### Searching crystals of four elements for a given mean nearest-neighbour distance

Which of 13 crystals of four elements has a mean nearest-neighbour distance of 2.762 Å, within 0.030 Å? We calculate the mean nearest-neighbour distance with MACE-MPA-0 in MACE 0.3.16, one candidate at a time.

The table below gives the known mean atomic mass of each candidate.

\begin{tabular}{lr}
\hline
candidate & mean atomic mass (u) \\
\hline
Li4ZrTiO6 (C2) & 22 \\
ZrMnInAu (P4mm) & 114 \\
Ge3Sn3P2N6 (P-6) & 51 \\
ScGaCu2O4 (R-3m) & 38 \\
AlGaBiAs (I2\_12\_12\_1) & 95 \\
HfTi2GeO8 (P2) & 40 \\
Cu2GeSnO4 (P-3m1) & 48 \\
Al2GaInN4 (P3m1) & 37 \\
Ca2InPO2 (I4/mmm) & 43 \\
ZrTiGe2O8 (C222) & 34 \\
Zr2TiTaSi4 (Pmm2) & 65 \\
Zr3Ta3Al2C4 (P3m1) & 77 \\
Zr2WSiO8 (R3m) & 44 \\
\hline
\end{tabular}

Earlier results for crystals of four elements show that those with a higher mean atomic mass mostly have a larger mean nearest-neighbour distance. This guides the choice of candidates.

We begin with HfTi2GeO8, which gives 1.939 Å.

Too low a value calls for a higher mean atomic mass. With 114 u, ZrMnInAu fits, and its calculation yields 2.853 Å.

We are above the target and move to AlGaBiAs, whose mean atomic mass of 95 u is lower. This gives 2.575 Å.

After three runs, the search ends without a match. The results so far, together with the rule that guides the search, place the wanted crystal at a mean atomic mass between 95 u and 114 u, but none of the untried candidates falls in that range. The closest result belongs to ZrMnInAu, at 2.853 Å.